# Matching a wanted density of states near the Fermi level among crystals that contain lanthanum

Which of 15 crystals that contain lanthanum has a density of states near the Fermi level of 0.50 states/eV per atom, within 0.03 states/eV per atom? I calculated the density of states near the Fermi level with PBEsol in Quantum ESPRESSO 7.5, one candidate at a time. Earlier calculations already give the volume per atom of each candidate, and I have collected them in the table below.

```
candidate    structure  volume per atom (Å³)
La3Al         P6_3/mmc                29.284
LaCo2Ge2        I4/mmm                16.487
La2Ni3            Cmce                18.352
LaIrSi3           I4mm                17.771
La2Sc2SiSn        I4mm                26.294
LaCuPS          P4/nmm                18.349
LaAl2Ge2         P-3m1                21.993
La6ZnPbC2       P4/mmm                27.167
La3Sc3Zn2C2      P-4m2                21.492
LaScIr4          F-43m                17.584
La3AlC           Pm-3m                27.080
LiLaGeP2          Pmmm                18.838
NaLaTa2O6       P4/mmm                12.771
LaGe              Pnma                25.918
La6ZnAlC2       P4/mmm                26.927
```

Earlier results for crystals that contain lanthanum show that those with a larger volume per atom mostly have a higher density of states near the Fermi level, and I used this to guide my choice.

The search opens with LaAl2Ge2, whose density of states near the Fermi level turns out to be 0.37 states/eV per atom. Falling short of the target, I turned to a crystal with a larger volume per atom, La2Sc2SiSn at 26.294 Å³. It gives 1.36 states/eV per atom. The result is above the target, so I picked LaGe, whose volume per atom is smaller at 25.918 Å³. It gives 0.86 states/eV per atom. So the trail goes cold. The rule behind my search, read together with the values already in hand, points to a volume per atom somewhere from 21.993 Å³ to 25.918 Å³. None of the untried crystals has one there. Of everything I computed, LaAl2Ge2 came nearest, with 0.37 states/eV per atom.